## Screening crystals of three elements for a target band gap

The aim is to find, among 14 crystals of three elements, a crystal whose band gap is within 0.200 eV of 6.243 eV. Each candidate is calculated in turn with PBE0@PBE in GPAW 26.7.0. The structures had been relaxed with r2SCAN+D3(BJ) before these calculations.

The mean atomic mass of each candidate is already known:

| candidate | structure | mean atomic mass (u) |
|---|---|---|
| BiSCl | Pnma | 92.2 |
| CdSnS2 | R3m | 73.8 |
| WAsBr | P6_3mc | 112.9 |
| AuBiCl4 | Cmmm | 91.3 |
| P3H5O10 | P-1 | 14.3 |
| ZrHf3Se8 | C2/m | 104.9 |
| ZnSn5O6 | P4mm | 62.9 |
| Al2SeS | P-6m2 | 41.2 |
| GaIn3Se4 | P3m1 | 91.3 |
| ZrIN | Pmmn | 77.4 |
| As3H5O10 | P-1 | 21.7 |
| Zr2Se3S | Cm | 75.2 |
| ZrGeTe4 | Cmc2_1 | 112.4 |
| ZrSn3S8 | C2/m | 58.7 |

Previous results for crystals of three elements link a higher mean atomic mass mostly to a smaller band gap, and the choice is based on this.

1. For the first candidate, P3H5O10, the band gap is 8.671 eV.
2. The value exceeds the target, so ZrSn3S8, with a higher mean atomic mass of 58.7 u, comes next and gives 2.085 eV.
3. The straight line through the last two results reaches the target near a mean atomic mass of 30.7 u. The nearest candidate left is As3H5O10 (21.7 u), with 6.240 eV.

It is thus the crystal sought, identified after three runs.